Matching a wanted mean nearest-neighbour distance among crystals of two elements

Here the aim is to find, among 11 crystals of two elements, one with a mean nearest-neighbour distance of 3.1038 Å, within 0.0300 Å. The calculations use TPSS in VASP 6.6.1 and cover one candidate at a time. For each candidate, the known mean atomic mass is listed below.

<table>
<tr><th>candidate</th><th>mean atomic mass (u)</th></tr>
<tr><td>CrSi2 (P6_422)</td><td>36.06</td></tr>
<tr><td>AuPd (Fd-3m)</td><td>151.69</td></tr>
<tr><td>BiSb (zinc blende)</td><td>165.37</td></tr>
<tr><td>AgSn2 (I4/mmm)</td><td>115.10</td></tr>
<tr><td>GaFe3 (Fm-3m)</td><td>59.31</td></tr>
<tr><td>PtRh (P4/mmm)</td><td>149.00</td></tr>
<tr><td>Hf2Cd (I4/mmm)</td><td>156.46</td></tr>
<tr><td>CaTe (rock salt)</td><td>83.84</td></tr>
<tr><td>YRh (CsCl type)</td><td>95.91</td></tr>
<tr><td>SiO2 (C222_1)</td><td>20.03</td></tr>
<tr><td>SiSn3 (R3m)</td><td>96.05</td></tr>
</table>

For crystals of two elements, a higher mean atomic mass mostly goes with a larger mean nearest-neighbour distance. The search uses this as a guide.

First, CrSi2 is calculated. The result is 2.4534 Å. This falls short of the target. The next crystal, SiSn3, has a higher mean atomic mass of 96.05 u. Its result is 2.6852 Å. This is too low. So the next candidate should have a higher mean atomic mass. It is AuPd, with a mean atomic mass of 151.69 u. It gives 2.7642 Å. Since this is too low, BiSb is chosen next. Its mean atomic mass, 165.37 u, is higher. It gives 3.0847 Å. That matches the target. No further crystal needs to be checked.